# Status of the search among crystals that contain hafnium for a wanted effective hole mass

I have 11 crystals that contain hafnium to choose from, and I want one with an effective hole mass of 0.8 mₑ within 0.1 mₑ. I compute the effective hole mass for one candidate at a time, with r2SCAN in VASP.

For each candidate, the band gap from earlier calculations is listed below.

```
candidate          band gap (eV)
Zr2HfPb3S9 (P3m1)            1.1
Hf2SiSnO8 (Pmmm)             2.6
ZrHf6SnO16 (Amm2)            4.6
CaZrHfPbO6 (R3m)             4.2
HfMnIrGe (F-43m)             0.5
HfSi2GeO8 (Immm)             3.3
ZrHf3O8 (P2/m)               4.3
Zr2HfTiS4O4 (C2)             0.9
Hf2Pt2SeS7 (Cm)              0.8
KYHf2O6 (Amm2)               4.6
HfTiSi2O8 (Immm)             1.8
```

To choose the next candidate, I relied on earlier results for crystals that contain hafnium: in these, a larger band gap mostly comes with a larger effective hole mass. I started with HfTiSi2O8. Its effective hole mass comes out as 1.7 mₑ. The value is above the target. I therefore chose HfMnIrGe, with its smaller band gap of 0.5 eV, and got 0.3 mₑ. Drawing a straight line through the two latest results suggests a band gap of roughly 1.0 eV. The closest remaining crystal is Zr2HfTiS4O4, at 0.9 eV, which yields 0.4 mₑ. The value is too low. So the next pick is Zr2HfPb3S9, whose band gap is larger, at 1.1 eV. It gives 0.8 mₑ. This crystal is the one that matches the target of 0.8 mₑ, so the search is complete.